The question is this. At which biaxial strain in the (111) plane does the band gap of Ba2ZrPbO6 (Fm-3m) reach 2.18 eV, within 0.03 eV? We answer it with calculations using PBEsol in Quantum ESPRESSO 7.5. The choice is restricted. Runs are possible at -2, -1, 0, +1 and +2 %, and not at values in between.

The first run, at 0 %, gives 2.34 eV. We are above the target so far. To learn which way to go, we calculate at -1 % as well, which gives 2.45 eV. Following the straight line through the last two runs leads to about +1.5 %. So the next run is at +1 %, which yields 2.19 eV. This is within the tolerance of the target, so the search ends after three runs.

For reference, all of these runs are collected in the table that follows. They appear in the order in which they were carried out.

| strain (%) | band gap (eV) |
|---|---|
| 0 | 2.34 |
| -1 | 2.45 |
| 1 | 2.19 |